The task is to find the share of Cs replaced by Na that gives CsF (rock salt) a lattice parameter a of 5.584 Å, to within 0.070 Å. The lattice parameter a is calculated with PBEsol in VASP 6.6.1. Calculations can be run only at the settings 0, 25, 50, 75 and 100 %.

The search starts at 75 %, where the value is 5.249 Å. The result lies below the target. A single run cannot reveal the trend, so the next run is at 25 %. The value there is 5.792 Å. By a linear estimate, the target lies at about 44 %. The closest setting we can use is 50 %, which gives 5.572 Å. The result falls within the tolerance around the target. The search is complete after three runs.